## Which strain along [1-100] under uniaxial stress gives La2O3 (P-3m1) the uniaxial stress we want

So for La2O3 (P-3m1), we're looking for the strain along [1-100] under uniaxial stress where the uniaxial stress comes out at -1.16 GPa, within 0.20 GPa. The runs are PBEsol, done in VASP. We can't pick any setting we like. We can run at -1.5, -0.75, +0.75 and +1.5 %, and only there.

At -1.5 %, the result is -1.51 GPa. That's our starting point. So far the value is too low. We know that more stretching needs more tensile stress. So the next setting is +0.75 %. It gives 0.68 GPa. Now we've bracketed it. The answer is somewhere between -1.5 % and +0.75 %. Next run: -0.75 %. Result: -0.73 GPa. We cannot meet the target of -1.16 GPa with any setting. The two neighbours -1.5 % and -0.75 % bracket it. Each one misses. The closer one is -1.5 %, at -1.51 GPa. Straight-line interpolation gives about -1.16 %.